### Choosing the pressure that gives InP (zinc blende) a wanted density

The question is at which pressure the density of InP (zinc blende) reaches 4.80 g/cm³, within 0.02 g/cm³. Calculations with Vashishta in LAMMPS 22 Jul 2025 answer it. We can run calculations at the following settings only: 0, 2, 4 and 8 GPa.

A first calculation at 2 GPa yields 4.92 g/cm³. The current value is too high. From physics, pressure raises the density. The search therefore moves to 0 GPa. This run gives 4.79 g/cm³. This is within the tolerance of the target. The search stops here.